The aim is a formation energy of -3.571 eV/atom, within 0.040 eV/atom, among 9 crystals with the cubic perovskite structure that contain fluorine. Each candidate gets its own PET-MAD-S 1.6 calculation in UPET 0.3.1. For guidance, the table gives the known mean atomic mass of every candidate.

```
candidate,mean atomic mass (u)
NaMgF3,21
CsCdF3,60
CsMgF3,43
RbZnF3,42
KMgF3,24
RbMgF3,33
KCdF3,42
BaAgF3,60
CsHgF3,78
```

Earlier results for crystals with the cubic perovskite structure that contain fluorine show that those with a higher mean atomic mass mostly have a higher formation energy. This guides the choice among the candidates. First candidate: CsMgF3, with a formation energy of -3.477 eV/atom. Too high. Next is RbZnF3, which has a lower mean atomic mass (42 u), giving -2.843 eV/atom. So the rule of thumb fails for RbZnF3, whose result moved away from the target. Other factors besides mean atomic mass are at work, and the search continues. With the value too high, KMgF3 comes next for its lower mean atomic mass of 24 u, and it gives -3.605 eV/atom. Found it. This crystal meets the tolerance after three runs.